Screening crystals of space group Imm2 that contain tellurium by transverse speed of sound

The task: among 16 crystals of space group Imm2 that contain tellurium, find one with a transverse speed of sound of 1.77 km/s, within 0.03 km/s. Each candidate takes a MACE-MPA-0 calculation in MACE, run one after another. We already have the mean atomic mass for all of them, as listed below.

```
candidate    mean atomic mass (u)
MnCd4Te5                    114.3
Cd4HgTe5                    128.8
Zn3TeSeS                     72.5
Zn5TeSe2S2                   67.7
ZnCd4Te5                    115.3
Mg3TeSeS                     51.9
Cd3TeSeS                     96.0
Zn3Te2Se                     88.4
MgZn2TeS2                    57.8
Mg2Hg3Te5                   128.8
MgCd4Te5                    111.2
Mg2Zn2CdTe5                  93.0
Zn2CdTeS2                    72.5
Mg3Te2Se                     67.8
TaReTe2S2                   114.4
Zn2Hg3Te5                   137.1
```

In earlier results for crystals of space group Imm2 that contain tellurium, the transverse speed of sound mostly falls as the mean atomic mass rises, so a higher mean atomic mass points to a lower transverse speed of sound. This guides our choice.

The first candidate is Zn2Hg3Te5, with a transverse speed of sound of 1.54 km/s. That is too low, so the next crystal should have a lower mean atomic mass: ZnCd4Te5, with 115.3 u. It gives 1.56 km/s. Since the value is too low, the next candidate has a lower mean atomic mass: Cd3TeSeS with 96.0 u, giving 1.63 km/s. A linear estimate from the last two results points to a mean atomic mass near 57.4 u. The closest remaining candidate is MgZn2TeS2, at 57.8 u, which gives 2.19 km/s. Fitting a straight line to the last two points suggests a mean atomic mass of about 86.4 u. The candidate closest to that is Zn3Te2Se (88.4 u): 2.04 km/s. Since the value is too high, the next candidate has a higher mean atomic mass: Mg2Zn2CdTe5 with 93.0 u, giving 1.78 km/s. That matches 1.77 km/s closely enough, and we have found our crystal.